## Which of the crystals of three elements has the minimum direct gap I want?

My aim was a crystal with a minimum direct gap of 1.495 eV, within 0.090 eV, chosen from 10 crystals of three elements. I calculated each candidate's minimum direct gap in turn with PW91 in FLEUR MaX-R8.1. Before these calculations, I had relaxed the crystal structures with PBEsol.

The mean atomic mass is already known for all candidates, as listed here:

```json
[
  {"candidate": "Al2AsP", "structure": "P-4m2", "mean atomic mass (u)": 40},
  {"candidate": "TiGeO4", "structure": "Cmmm", "mean atomic mass (u)": 31},
  {"candidate": "Ga2AsP", "structure": "R3m", "mean atomic mass (u)": 61},
  {"candidate": "AlIn2Sb3", "structure": "I-4m2", "mean atomic mass (u)": 104},
  {"candidate": "KMgF3", "structure": "cubic perovskite", "mean atomic mass (u)": 24},
  {"candidate": "PbZrO3", "structure": "cubic perovskite", "mean atomic mass (u)": 69},
  {"candidate": "Ga3SbP2", "structure": "I-4m2", "mean atomic mass (u)": 65},
  {"candidate": "Li2PdO2", "structure": "Immm", "mean atomic mass (u)": 30},
  {"candidate": "Ca4Te3Se", "structure": "Pm-3m", "mean atomic mass (u)": 78},
  {"candidate": "GaAgSe2", "structure": "I-42d", "mean atomic mass (u)": 84}
]
```

To pick the next candidate, I leaned on a pattern seen in earlier results for crystals of three elements: where the mean atomic mass is higher, the minimum direct gap is mostly smaller.

First up is Ga3SbP2, with a minimum direct gap of 0.486 eV.

The value is too low, so the next candidate has a lower mean atomic mass: Al2AsP, at 40 u, giving 1.464 eV.

That value is what I was looking for, so the search ends with this crystal.